This search runs through 12 crystals that contain aluminium one by one. It stops at a Debye temperature of 423.90 K, within 20.00 K. All calculations use MACE-MPA-0 in MACE.

Known values of the volume per atom, from earlier calculations, are as follows:

```
candidate,volume per atom (Å³)
Al3FeO6 (R3),9.193
Ti12Al3InN4 (Im-3m),14.267
CrAl5 (P6_322),14.667
CdAl2O4 (Pnma),10.831
ScAlSi2O7 (C2),10.758
Al3BSb2As2 (Amm2),23.496
AlGaIn4Sb6 (Pm),33.901
TiAlCu2 (P4/mmm),13.678
TiAlIr2 (P4/mmm),14.499
Y2Sc2AlInSb6 (P2/m),27.523
ScAlGaIn3N6 (Cm),14.074
ScAl2GaO6 (R3),9.795
```

The choice is guided by earlier results for crystals that contain aluminium. There, a larger volume per atom usually means a lower Debye temperature. The search starts with Y2Sc2AlInSb6. The result is 238.10 K. Too low. Al3BSb2As2, with a smaller volume per atom of 23.496 Å³, comes next. It yields 287.66 K. Linear estimate for the volume per atom: about 12.426 Å³. Nearest remaining candidate: TiAlCu2, at 13.678 Å³. Result: 420.01 K. This is the crystal sought. The search ends.